Finding a crystal with a given maximum zone-centre phonon frequency without LO shift among crystals of space group P6_3/mmc

Which of 12 crystals of space group P6_3/mmc has a maximum zone-centre phonon frequency without LO shift of 637.6 cm⁻¹, within 20.0 cm⁻¹? We calculate the maximum zone-centre phonon frequency without LO shift for one candidate at a time, with WC in SIESTA 5.4.2.

Here is the mean nearest-neighbour distance of each candidate, as known from earlier calculations.

```
candidate  mean nearest-neighbour distance (Å)
Ti2SnC                                  2.3329
NaAuAs                                  2.7571
NaCuAs                                  2.6089
BaTiTe3                                 2.9680
Al                                      2.8333
Si                                      2.3610
InAu2                                   2.7834
LaCuO2                                  1.9602
La                                      3.6425
MgHfSi                                  2.7199
InTlS2                                  2.7796
LuMg2                                   3.2263
```

The choice follows a trend from earlier results for crystals of space group P6_3/mmc: a larger mean nearest-neighbour distance mostly comes with a lower maximum zone-centre phonon frequency without LO shift.

The first candidate is LaCuO2. Its maximum zone-centre phonon frequency without LO shift comes out as 700.1 cm⁻¹. We need a lower value, so we move to a larger mean nearest-neighbour distance. Si has 2.3610 Å and gives 511.9 cm⁻¹. We need a higher value, so we move to a smaller mean nearest-neighbour distance. Ti2SnC has 2.3329 Å and gives 626.2 cm⁻¹. This is the crystal we are looking for, so the search ends.